# Films that contain selenium selected by their electron affinity

Among 14 films that contain selenium, we search for one whose electron affinity equals 3.068 eV to within 0.060 eV. Each candidate is calculated in turn with LDA in SIESTA 5.4.2. The geometries were taken from an earlier relaxation with PBEsol. Earlier calculations provide the band gap for all of the candidates, summarised in the table that follows.

```json
[
  {"candidate": "Ge3TeSeS(010)", "crystal structure": "Cm", "film": "5.9 Å", "band gap (eV)": 0.587},
  {"candidate": "InTlSe2(101)", "crystal structure": "I4/mcm", "film": "7.8 Å", "band gap (eV)": 1.277},
  {"candidate": "Ga2SeS(100)", "crystal structure": "Pmn2_1", "film": "3.7 Å", "band gap (eV)": 1.127},
  {"candidate": "Rb2CaHfSe4(010)", "crystal structure": "C2/m", "film": "4.0 Å", "band gap (eV)": 2.445},
  {"candidate": "Hg3Te2Se(11-20)", "crystal structure": "P3m1", "film": "4.5 Å", "band gap (eV)": 1.636},
  {"candidate": "SnPbSeS(11-20)", "crystal structure": "R3m", "film": "8.4 Å", "band gap (eV)": 0.877},
  {"candidate": "NaLiSb2Se4(010)", "crystal structure": "Cm", "film": "11.5 Å", "band gap (eV)": 0.439},
  {"candidate": "ZnCdSeS(11-20)", "crystal structure": "P3m1", "film": "4.0 Å", "band gap (eV)": 2.804},
  {"candidate": "GeSnSeS(11-20)", "crystal structure": "R3m", "film": "8.0 Å", "band gap (eV)": 0.774},
  {"candidate": "Mg5Zn10Te9Se6(100)", "crystal structure": "–", "film": "11 Å, Se at the surface", "band gap (eV)": 1.653},
  {"candidate": "Zn2Cd3Se2S3(11-20)", "crystal structure": "R3m", "film": "4.1 Å", "band gap (eV)": 2.410},
  {"candidate": "CdPb2SeS2(10-10)", "crystal structure": "P-3m1", "film": "7.1 Å", "band gap (eV)": 1.034},
  {"candidate": "MgSe(10-10)", "crystal structure": "wurtzite", "film": "3.7 Å", "band gap (eV)": 3.157},
  {"candidate": "Zn4TeSe2S(11-20)", "crystal structure": "P3m1", "film": "4.0 Å", "band gap (eV)": 3.208}
]
```

Earlier results for films that contain selenium show that those with a larger band gap mostly have a smaller electron affinity. This trend guides the choice among the candidates.

A first calculation on Zn2Cd3Se2S3(11-20) yields 3.782 eV.

Since the value is too high, we move to a crystal with a larger band gap, namely Zn4TeSe2S(11-20) at 3.208 eV. Its result is 3.009 eV.

This crystal is therefore the one being looked for, and the search stops.